## A target formation energy among crystals that contain zinc

Of 12 crystals that contain zinc, one is sought whose formation energy is -2.083 eV/atom, within 0.060 eV/atom. Runs use PBE in VASP, one candidate after another. The mean nearest-neighbour distance of every candidate is already known from earlier calculations. The values are these.

| candidate | structure | mean nearest-neighbour distance (Å) |
|---|---|---|
| Zn3HgS4 | Cm | 2.3862 |
| ZnNiSi2O6 | C2/c | 1.7104 |
| ZnCuSe2 | Pmc2_1 | 2.4153 |
| Cs3K3ZnSe4 | P6_3mc | 3.0334 |
| Zn2AlGa2InO8 | Cm | 1.9600 |
| MgZn2O3 | R3 | 1.9941 |
| Ba4MgZnAs4 | I222 | 2.9273 |
| Mg5Zn3SeS7 | P3m1 | 2.4236 |
| Mg2Zn5Te6S | R3m | 2.6351 |
| CaZnGeSe3 | P-6 | 2.6823 |
| TiZnCu2S4 | I-4 | 2.3152 |
| Zn3Ag3Sn2 | Pmm2 | 2.8335 |

Earlier results suggest a rule for crystals that contain zinc. Those with a larger mean nearest-neighbour distance mostly show a higher formation energy, and the next candidate is picked accordingly.

The first candidate is Zn3Ag3Sn2, with a formation energy of 0.054 eV/atom. Above the target, so the search moves to a smaller mean nearest-neighbour distance. ZnNiSi2O6, with 1.7104 Å, gives -2.065 eV/atom. This is the crystal that was looked for, so the search ends here.